**Adjusting the thickness of a film with (001) faces until AlN (rock salt) has the required electron affinity**

Which thickness of a film with (001) faces puts the electron affinity of AlN (rock salt) at 1.55 eV, within 0.03 eV? Calculations with HSE06+D3(BJ) in the unnamed plane-wave code settle it. Relaxation was done separately, with PBEsol. Runs are only available at 4, 10.1, 16.2 and 22.2 Å.

A first run at 22.2 Å gives 1.02 eV. Since the starting run used an extreme setting and fell short, everything left lies on one side of it. 10.1 Å is next and gives 1.07 eV. That moved the right way but too little. At 4 Å I get 1.53 eV. This is within the tolerance, and the search is done.